Among 8 crystals that contain scandium, I searched for a band gap of 1.785 eV within 0.070 eV, running HSE06 in VASP 6.6.1 for one candidate at a time. The mean nearest-neighbour distance of each candidate is known from earlier calculations:

```
candidate    structure  mean nearest-neighbour distance (Å)
ScCdPS             R3m                               2.5045
ScCuS2            R-3m                               2.2530
Sc3AlN4           Cmmm                               2.1745
LaScAu2O4         C2/m                               2.0700
Sc2GaInN4         P2/m                               2.2165
ScN        zinc blende                               2.1103
Mg2ScCuS4         Pmm2                               2.3846
ScAl3N4           P3m1                               1.9104
```

Previous results for crystals that contain scandium say that a larger mean nearest-neighbour distance mostly means a smaller band gap, at least within this group. The search relies on that.

Starting with Sc2GaInN4, the band gap comes out as 2.788 eV. Above target, so the next candidate has a larger mean nearest-neighbour distance: Mg2ScCuS4 at 2.3846 Å. It gives 1.767 eV. This crystal meets the target within the tolerance. Total: two runs.